I have 12 crystals that contain germanium to choose from, and I want one with a density of states near the Fermi level of 0.285 states/eV per atom within 0.010 states/eV per atom. I compute the density of states near the Fermi level for one candidate at a time, with PBEsol in SIESTA. Earlier calculations already provide the volume per atom of each candidate. I list these values here.

\begin{tabular}{lrr}
\hline
candidate & structure & volume per atom (Å³) \\
\hline
Ge3C & R3m & 17.5 \\
In2CdGeBi4 & I-42m & 36.7 \\
GePb2C & R3m & 25.5 \\
Si4GeC3 & Cm & 12.4 \\
HfTiSiGe & Pmmm & 16.4 \\
SiGe3Sn2 & P3m1 & 26.6 \\
AuRuGe2 & Pmn2\_1 & 16.4 \\
Si2GeC & R3m & 16.0 \\
SiGe3Sn4 & Pm & 28.6 \\
CoNiPd2Si2Ge2 & Pm & 13.9 \\
NiPtGe2 & Pmc2\_1 & 14.8 \\
SrZn2Ge2 & I4/mmm & 19.9 \\
\hline
\end{tabular}

Earlier results for crystals that contain germanium indicate that the density of states near the Fermi level tends to be lower when the volume per atom is larger, so I chose candidates with this in mind.

First I calculated SiGe3Sn2, and the density of states near the Fermi level is 0.052 states/eV per atom. Since the result is too low, I moved to NiPtGe2, whose volume per atom is smaller at 14.8 Å³. The result is 0.283 states/eV per atom. I therefore ended the search here, since this is the crystal I set out to find.